Calculations in GPAW 26.7.0 with PBEsol are used here. They should find the pressure at which Cd4TeSeS2 (Pm) reaches a volume per atom of 27.328 Å³, within 0.050 Å³. We may pick from 0, 0.5, 1, 1.5 and 2 GPa. No other setting can be run.

We start at 1 GPa. The result is 27.106 Å³. Here the result is too low. It is known that pressure lowers the volume per atom. Following this, we try 0.5 GPa. It yields 27.348 Å³. This is within the tolerance. The search ends.